### Si (P6_3/mmc): the thickness of a hydrogen-capped film with (10-11) faces required for a prescribed ionisation energy

The aim was to find the thickness of a hydrogen-capped film with (10-11) faces that brings the ionisation energy of Si (P6_3/mmc) to 5.162 eV, within a tolerance of 0.030 eV, on the basis of HSE06 calculations carried out in the unnamed code. Runs can be carried out only at 4.4, 7.3, 10.3 and 13.2 Å, with no intermediate settings.

The first run, at 4.4 Å, gives 5.528 eV.

With the first run placed at one end of the range of settings and its result too high, all remaining candidates lie on a single side. Among them, 10.3 Å comes next, and it gives 4.987 eV.

Since the target falls between the values at 4.4 Å and 10.3 Å, we chose 7.3 Å, which lies in between, and obtained 5.157 eV.

With this result inside the tolerance, the search stops, having taken three runs in total.